# Screening of crystals that contain aluminium for a target Young's modulus

This search looked for a crystal among 12 crystals that contain aluminium with a Young's modulus of 285.76 GPa, within 10.00 GPa. The Young's modulus was computed one candidate at a time, with PET-OMAD-S in UPET.

For each candidate, the mean nearest-neighbour distance was known from earlier calculations. The values were as follows.

| candidate | mean nearest-neighbour distance (Å) |
|---|---|
| Al2Ag2Se3S (C2) | 2.3741 |
| ScAlInAs3 (Imm2) | 2.5469 |
| Al3Cu2Ir (P4/mmm) | 2.5668 |
| Sc4AlInSb6 (Cm) | 2.7645 |
| Al4CuIr (Pmmn) | 2.5036 |
| Al2In2Sb3P (P3m1) | 2.5978 |
| MgAl3InCdS8 (R3m) | 2.4420 |
| AlNi (R-3m) | 2.4879 |
| AlN (wurtzite) | 1.8918 |
| AlBSbP (P3m1) | 2.1488 |
| BaLaAl8 (Cmmm) | 2.7728 |
| Sc4Al2InN7 (Cm) | 2.1392 |

Among crystals that contain aluminium, a larger mean nearest-neighbour distance had mostly come with a lower Young's modulus in earlier results, so this trend was followed when picking candidates. I started with AlNi, which gave 158.96 GPa. Since the result was below the target, I moved to a smaller mean nearest-neighbour distance and took AlBSbP (2.1488 Å). This gave 123.39 GPa. For AlBSbP, the result went the wrong way, against the rule of thumb. The mean nearest-neighbour distance was therefore not the whole story, and the search continued. Because the result was too low, the search turned to a smaller mean nearest-neighbour distance. AlN, with a mean nearest-neighbour distance of 1.8918 Å, gave 292.09 GPa. This was the crystal that was being looked for, so the search ended.